Target band gap among crystals of space group Cm that contain oxygen

This record asks which of 12 crystals of space group Cm that contain oxygen has a band gap of 1.07 eV, to within 0.09 eV. The band gap is calculated for one candidate at a time with PBEsol in the unnamed code.

The mean atomic mass of each candidate is already known and is listed below.

```
candidate,mean atomic mass (u)
AlGa3O6,33
MgO,20
Zn7BeO8,37
ZnO,41
Mg3Zn5O8,33
Zn8SO7,42
TiO2,27
SrTiO3,37
BaTiO3,47
KPH2SO3,19
NiO2,30
SnO,67
```

Earlier results for crystals of space group Cm that contain oxygen show that those with a higher mean atomic mass mostly have a smaller band gap, and this guided the choice of candidates.

1. The search begins with MgO, whose band gap comes out at 2.87 eV.
2. The value is above the target, so ZnO is chosen for its higher mean atomic mass of 41 u. Its result is 0.71 eV.
3. As the result falls short of the target, the next candidate has a lower mean atomic mass. Zn7BeO8 (37 u) yields 1.08 eV.

This crystal is therefore the one sought, and the search ends here.